Among 11 crystals that contain nitrogen, one with a density of 5.0 g/cm³, within 0.2 g/cm³, is sought. Calculations use PBEsol in VASP, one candidate per run.

Candidates and their mean atomic mass, known beforehand:

| candidate | mean atomic mass (u) |
|---|---|
| AlGa3AsN3 (R3m) | 44.14 |
| Ti2SN2 (Cmc2_1) | 31.16 |
| In4SbN3 (Pmm2) | 77.88 |
| Y2Sc3N5 (I4/mmm) | 38.27 |
| Al3Ga2In3N8 (Cm) | 42.31 |
| TaVCN (Pmn2_1) | 64.48 |
| Zr2Ti3MoN6 (Cm) | 42.17 |
| Hf3Si6Ge3N16 (P1) | 40.93 |
| Al2Ga2AsN3 (Fmm2) | 38.79 |
| Hf2Ti2NbN5 (Cm) | 61.57 |
| Cr4Sn2CN (P-3m1) | 58.93 |

Earlier results for crystals that contain nitrogen mostly pair a higher mean atomic mass with a higher density. The next candidate is chosen on that basis. The search starts with Al3Ga2In3N8: density is 5.6 g/cm³. The result is above target. Next is Al2Ga2AsN3, with a lower mean atomic mass of 38.79 u, giving 4.9 g/cm³. This is close enough to 5.0 g/cm³. The crystal sought has been found after two runs.